Calculations with r2SCAN in VASP 6.6.1 are used to find at which pressure the volume per atom of Mg4Zn3O7 (R-3m) comes to 9.410 Å³, within 0.020 Å³. Runs could be performed at 0, 2, 4 and 8 GPa and at no other settings.

To begin with, a run at 8 GPa gives 9.091 Å³. The value so far was too low. Since pressure lowers the volume per atom, the next run moved to 2 GPa, which gave 9.368 Å³.

The direction was right, the distance not. At 0 GPa, further along, the value is 9.471 Å³. For the neighbouring settings 0 GPa and 2 GPa, the results fall on either side of 9.410 Å³ and both lie outside the tolerance. 2 GPa is the closer, with 9.368 Å³. A straight line between the two results meets the target at about 1.2 GPa.

Listed below, in order of execution, are all the runs discussed so far.

| pressure (GPa) | volume per atom (Å³) |
|---|---|
| 8 | 9.091 |
| 2 | 9.368 |
| 0 | 9.471 |